Which of these 12 crystals with the cubic Laves structure has a maximum zone-centre phonon frequency without LO shift of 432.9 cm⁻¹, within 10.0 cm⁻¹? To answer that, the candidates were calculated one at a time with r2SCAN in VASP 6.6.1.

Previous calculations provide the volume per atom of all candidates, as follows:

```
candidate	volume per atom (Å³)
YAl2	20.2
BeCu2	11.8
ScAl2	18.0
CaRh2	17.7
BaAl2	25.6
CaPd2	18.9
CdPd2	17.2
LaIr2	19.1
SrPd2	20.3
BaPd2	21.5
CaIn2	27.0
ZrMo2	18.3
```

Earlier results for crystals with the cubic Laves structure show that those with a larger volume per atom mostly have a lower maximum zone-centre phonon frequency without LO shift. That gives a sensible way to choose which candidate to try. The search begins with BaAl2. Its maximum zone-centre phonon frequency without LO shift is 242.2 cm⁻¹. That is too low, so the next candidate should have a smaller volume per atom: ZrMo2, with a volume per atom of 18.3 Å³. It gives 325.6 cm⁻¹. This is less than the target, which points toward a smaller volume per atom. BeCu2, with 11.8 Å³, gives 435.2 cm⁻¹. This is close enough to the target of 432.9 cm⁻¹, so the search ends here, after three runs.